To answer at which share of Al replaced by Sc the lattice parameter a of AlN (wurtzite) reaches 3.6503 Å within 0.0300 Å, runs with PBE in Quantum ESPRESSO are carried out. Only the settings 0, 16.7, 50, 83.3 and 100 % were available for the runs.

The first run, at 100 %, gives 3.7243 Å. A value that is too high at an end of the range leaves just one direction to go. So the search moves to 83.3 %. This run gives 3.6477 Å. Since this result is close enough to the target of 3.6503 Å, the search ends.